# Finding the biaxial strain in the (001) plane that gives YIn2N3 (Immm) a chosen minimum direct gap

At which biaxial strain in the (001) plane does the minimum direct gap of YIn2N3 (Immm) reach 0.55 eV, within 0.01 eV? Calculations with PBE in CP2K 2026.2 answer this. The choice is limited to -0.8, 0, +0.8 and +1.6 %, since these are the only settings at which runs can be made.

The first run, at 0 %, gives 0.52 eV. This lies below the target. To see which way the value moves, a second run is made at +1.6 %, which gives 0.43 eV. Drawing a straight line through the two latest points puts the target at roughly −0.53 %. At −0.8 %, the nearest available setting, the result is 0.56 eV. This is close enough to the target to fall within the tolerance, and the search finishes with three runs.

The runs described so far are gathered below, listed in the order in which they were performed.

| strain (%) | minimum direct gap (eV) |
|---|---|
| 0 | 0.52 |
| 1.6 | 0.43 |
| −0.8 | 0.56 |